The band gap of crystals of space group I-42m and the search for a wanted value

The target is a band gap of 1.52 eV, with a tolerance of 0.20 eV, and the candidates are 13 crystals of space group I-42m. Their band gap is calculated one by one with PBEsol in Quantum ESPRESSO.

Earlier calculations give the mean nearest-neighbour distance for each candidate, as shown in the following table.

| candidate | mean nearest-neighbour distance (Å) |
|---|---|
| Si7Sn | 2.377 |
| Au2HgSnSe4 | 2.583 |
| HfSn3Se8 | 2.637 |
| Li2AgPSe4 | 2.343 |
| La4FeCo3Si4 | 2.537 |
| Al3InP4 | 2.386 |
| Al2GaPN4 | 1.813 |
| RbLaSn2O6 | 2.180 |
| Rb3NbO8 | 1.859 |
| La2WO6 | 2.063 |
| LiHf2SbO6 | 2.138 |
| CdCu2SnSe4 | 2.448 |
| ZrHf2GeO8 | 1.939 |

Earlier results for crystals of space group I-42m indicate that a larger mean nearest-neighbour distance mostly goes together with a smaller band gap. The choice of candidates was based on this.

As a starting point, Li2AgPSe4 is calculated, giving a band gap of 1.22 eV.

Since the result lies below the target, the next candidate should have a smaller mean nearest-neighbour distance. This is RbLaSn2O6, with 2.180 Å, and its calculation gives 1.51 eV.

This value meets the target within the tolerance, so this crystal is the one being looked for.